Which biaxial strain in the (001) plane gives Te5Se7 (P1) a volume per atom of 27.25 Å³? We accept results within 0.03 Å³. The calculations use VASP with PBEsol. Only a fixed set of settings can be used. These are -2, -1, 0, +1 and +2 %.

Our first calculation is at 0 %. It yields 27.36 Å³.

With the value too high, and knowing that stretching a crystal usually gives it more volume, we choose -1 %. This run gives 27.24 Å³.

This is close enough to 27.25 Å³. The search ends after two runs.